### Finding a target effective electron mass among crystals that contain yttrium

Which of 10 crystals that contain yttrium has an effective electron mass of 0.25 mₑ, within 0.02 mₑ? We calculate the effective electron mass with r2SCAN in the unnamed plane-wave code, one candidate at a time. The table lists the minimum direct gap of every candidate, taken from earlier calculations.

<table>
<tr><th>candidate</th><th>structure</th><th>minimum direct gap (eV)</th></tr>
<tr><td>Y2ScGaN4</td><td>R-3m</td><td>1.80</td></tr>
<tr><td>YScCO</td><td>P6_3mc</td><td>1.61</td></tr>
<tr><td>YInF6</td><td>P4/mmm</td><td>5.84</td></tr>
<tr><td>Y2Al2InN5</td><td>R3m</td><td>1.68</td></tr>
<tr><td>Lu2YAlN4</td><td>R3m</td><td>1.54</td></tr>
<tr><td>YGaBN3</td><td>P3m1</td><td>2.10</td></tr>
<tr><td>YB3O6</td><td>Ibam</td><td>5.87</td></tr>
<tr><td>LuYSc8Ga2N12</td><td>C2/m</td><td>0.71</td></tr>
<tr><td>YMgGaSnN4</td><td>Pm</td><td>1.29</td></tr>
<tr><td>La2YAl3O9</td><td>P-3m1</td><td>4.03</td></tr>
</table>

Earlier results for crystals that contain yttrium show a trend: the minimum direct gaps and effective electron masses mostly rise together. This trend steers the choice of the next candidate.

The first candidate is Y2ScGaN4, with an effective electron mass of 0.35 mₑ.

The value is too high. Next comes YMgGaSnN4, with a smaller minimum direct gap of 1.29 eV, and it gives 0.19 mₑ.

By a straight line through the last two results, the target lies near a minimum direct gap of 1.48 eV. Closest among those left is Lu2YAlN4 with 1.54 eV, and it gives 0.25 mₑ.

This crystal is the one the search looks for, and the search ends after three runs.